Among 9 films with (10-10) faces, I looked for one with a surface energy of 0.305 J/m² within 0.040 J/m², calculating the surface energy with PET-OMat-S in UPET for one candidate at a time.

Table 1 lists the mean nearest-neighbour distance of each candidate, taken from earlier calculations.

```
candidate,crystal structure,film,mean nearest-neighbour distance (Å)
NiMoP2(10-10),P6_3/mmc,11.6 Å,2.315
ZrN(10-10),NiAs type,8.2 Å,2.256
Ni2P(10-10),P-62m,5.0 Å,2.229
Pb3Te2Se(10-10),P-3m1,15.8 Å,3.039
Ni2RuSi6(10-10),P-3m1,13.3 Å,2.339
Li6ZnAg(10-10),R-3m,6.5 Å,2.688
CoTe(10-10),NiAs type,10.0 Å,2.551
Nb2Al3Ni(10-10),P6_3/mmc,13.3 Å,2.576
CoAg(10-10),R-3m,3.9 Å,2.495
```

Within films with (10-10) faces, earlier calculations show that the surface energy mostly moves against the mean nearest-neighbour distance, such that a larger mean nearest-neighbour distance means a lower surface energy. The search followed this trend.

I started the search with Ni2P(10-10), whose surface energy came out as 1.378 J/m².

The value exceeds the target. I therefore chose a candidate with a larger mean nearest-neighbour distance, namely Li6ZnAg(10-10) (2.688 Å), and obtained 0.633 J/m².

That is too high. Moving to a larger mean nearest-neighbour distance, I calculated Pb3Te2Se(10-10), whose mean nearest-neighbour distance is 3.039 Å, and found 0.284 J/m².

This agrees with 0.305 J/m² within the tolerance, so no further candidates needed to be examined.